Which of 14 crystals that contain gallium has a minimum direct gap of 2.3 eV, within 0.1 eV? We calculate minimum direct gap for one candidate at a time, at the PBEsol level with Quantum ESPRESSO 7.5. The table below lists the mean nearest-neighbour distance of each candidate, known from earlier calculations.

```
candidate,structure,mean nearest-neighbour distance (Å)
GaAlN2,Pmc2_1,1.90
Y2Al3Ga3N8,Pm,1.95
Y2GaInO6,R3,2.08
Al3GaSb4,P-4m2,2.66
GaIn2P3,I-4m2,2.46
AlGa4InP6,P3m1,2.37
LiGaF4,P-43m,1.80
ZnGa2S4,I-4,2.29
La2ScGaO6,Fm-3m,2.11
Sc4GaN5,R3m,2.05
GaAuS2,R-3m,2.32
Ga2O3,R3m,1.95
GaAgSe2,I-42d,2.47
SrTiGaIr,F-43m,2.83
```

Within crystals that contain gallium, previous results link a larger mean nearest-neighbour distance mostly to a smaller minimum direct gap. The next candidate is chosen with this in mind.

1. First in line is Y2Al3Ga3N8, with a minimum direct gap of 2.5 eV.
2. Next is Sc4GaN5, whose mean nearest-neighbour distance of 2.05 Å is larger. Its result is 2.5 eV.
3. Since the value is too high, Y2GaInO6 is tried next, having a larger mean nearest-neighbour distance of 2.08 Å. It yields 3.0 eV.
4. This departure for Y2GaInO6 shows that mean nearest-neighbour distance does not fully determine the outcome. We continue with the remaining candidates. A larger mean nearest-neighbour distance is needed, and ZnGa2S4 (2.29 Å) is calculated next, returning 2.3 eV.

This identifies the crystal sought, which concludes the search.